Which of 8 crystals that contain phosphorus has a Debye temperature of 227.25 K, within 7.00 K? The Debye temperature is calculated with SevenNet-l3i5 in SevenNet, one candidate at a time. Earlier calculations give the mean nearest-neighbour distance of each candidate:

| candidate | structure | mean nearest-neighbour distance (Å) |
|---|---|---|
| ScGaP2O8 | P-4 | 1.61 |
| Cd4Si3GeAs4P4 | P1 | 2.39 |
| Al2Ga3AsP4 | Imm2 | 2.39 |
| Al2In4As5P | Cm | 2.56 |
| ZrZnP | P-62m | 2.61 |
| In4SbAsP2 | Pmm2 | 2.65 |
| TaWMo2P4 | Pmm2 | 2.45 |
| AlBP2 | P-4m2 | 2.05 |

For crystals that contain phosphorus, earlier results link mean nearest-neighbour distance and Debye temperature: where the mean nearest-neighbour distance is larger, the Debye temperature is mostly lower. This trend guides the choice.

First comes Al2Ga3AsP4, whose Debye temperature is 393.15 K. This is too high, so the next candidate has a larger mean nearest-neighbour distance: In4SbAsP2, at 2.65 Å. It gives 231.48 K. Its value matches the target of 227.25 K within the tolerance, so this is the crystal we were looking for.